Among 8 crystals of space group Imm2, we search for one with a minimum optical phonon frequency of 47 cm⁻¹ within 1 cm⁻¹. Candidates are computed one by one using Stillinger-Weber in LAMMPS.

Previously calculated values of the bulk modulus for all candidates are collected in the table that follows.

| candidate | bulk modulus (GPa) |
|---|---|
| Zn5Hg2Te6Se | 53 |
| Zn3CdHgSe5 | 60 |
| Cd5Hg2Te6Se | 44 |
| ZnHg2Te2S | 55 |
| Zn3Hg2Te4Se | 50 |
| ZnCd2Te2Se | 51 |
| Zn2Hg3Te4Se | 48 |
| ZnHg4Te5 | 44 |

For crystals of space group Imm2, earlier results show that a higher bulk modulus mostly goes with a higher minimum optical phonon frequency. This trend guides the choice of the next candidate.

First in line is ZnHg4Te5, with a minimum optical phonon frequency of 33 cm⁻¹.

Since the value is too low, Zn3Hg2Te4Se is tried next, having a higher bulk modulus of 50 GPa. It yields 36 cm⁻¹.

Next is ZnHg2Te2S, whose bulk modulus of 55 GPa is higher. Its result is 47 cm⁻¹.

With this, the crystal sought is found after three runs.